Goal: find, among 8 crystals of two elements, a crystal whose minimum direct gap is within 0.1 eV of 2.7 eV. The minimum direct gap of each candidate is calculated separately with RS-DDH in VASP. Lattice parameters and atomic positions were fixed at the values from an r2SCAN+D3(BJ) relaxation. Already available is the mean atomic mass of every candidate, as shown below.

| candidate | mean atomic mass (u) |
|---|---|
| InSe (P-6m2) | 96.9 |
| SnS2 (CdI2 type) | 60.9 |
| AlSe (P6_3mc) | 53.0 |
| Bi2Te3 (R-3m) | 160.2 |
| GaSe (P6_3mc) | 74.3 |
| SnO (Pmn2_1) | 67.4 |
| ZrS2 (R-3m) | 51.8 |
| InSe (P6_3mc) | 96.9 |

For crystals of two elements, earlier results indicate that the minimum direct gap is mostly smaller where the mean atomic mass is higher. The choice of candidates follows this trend. First, Bi2Te3 is calculated. Its minimum direct gap is 0.6 eV. Since the value is below the target, the next candidate has a lower mean atomic mass: GaSe at 74.3 u, giving 1.9 eV. Too low. Next is ZrS2, whose mean atomic mass is lower at 51.8 u. Result: 2.7 eV. This is the crystal the search was looking for.